Finding the thickness of a film with (001) faces that gives WMo2Si6 (Immm) the wanted density of states near the Fermi level

The aim here is to find the thickness of a film with (001) faces at which the density of states near the Fermi level of WMo2Si6 (Immm) reaches 0.333 states/eV per atom, within 0.020 states/eV per atom. The calculations use PBEsol in VASP. Only the settings 4.8, 9.6, 14.4 and 19.2 Å were available for the calculations.

The search begins at 14.4 Å, with a result of 0.427 states/eV per atom.
Since the value is too high and one run leaves the direction open, we add a run at 19.2 Å, giving 0.333 states/eV per atom.
The result is within the tolerance, so the search is complete after two runs in total.